## Adjusting the pressure until Al6GaN7 (R3m) has the wanted density

The task is to find the pressure at which Al6GaN7 (R3m) has a density of 3.754 g/cm³, within 0.020 g/cm³. I use PBE+D3 calculations in CP2K 2026.2 for it. The available runs cover 0, 5, 10 and 20 GPa, with nothing in between.

At 0 GPa, the first run comes out at 3.666 g/cm³. The value so far is too low. Since pressure raises the density, I move to 5 GPa, which gives 3.757 g/cm³.

This meets the target 3.754 g/cm³ within the tolerance, so no further runs are needed. By interpolation between the runs, the value would be exactly 3.754 g/cm³ at about 4.84 GPa.